### Finding the right biaxial strain in the (0001) plane for a chosen volume per atom in Al3AsPN (P3m1)

The aim is to find the biaxial strain in the (0001) plane that gives Al3AsPN (P3m1) a volume per atom of 17.842 Å³, within 0.030 Å³. This is worked out with a series of calculations using PBE in GPAW 26.7.0. The possible settings are -2.4, -1.6, -0.8 and 0 %. Runs at other values are not an option.

The search opens at −2.4 %, with a result of 17.427 Å³.

The value so far is too low. Since stretching a crystal usually gives it more volume, the next setting to try is −0.8 %, which gives 17.830 Å³.

With 17.830 Å³ at −0.8 %, the target is met after two runs.